**Finding the right pressure for a chosen lattice parameter a in KTi2BiO6 (Fm-3m)**

The question here is which pressure brings the lattice parameter a of KTi2BiO6 (Fm-3m) to 7.7359 Å, within 0.0050 Å. We answer it with PBE calculations in Quantum ESPRESSO. The choice is limited to the settings that can actually be calculated, namely 0, 2, 4, 6 and 8 GPa.

The search opens at 0 GPa, with a result of 7.8421 Å. Physics gives a clear hint here, since pressure usually shortens the lattice parameters. As the value so far is too high, the next step is 2 GPa, which yields 7.8130 Å. On a straight line through the last two points, the target sits at about 7.3 GPa. The closest setting available is 8 GPa, with a result of 7.7336 Å. That is close enough, and the search ends.

The table below lists every run described above, in the order in which they were made.

| pressure (GPa) | a (Å) |
|---|---|
| 0 | 7.8421 |
| 2 | 7.8130 |
| 8 | 7.7336 |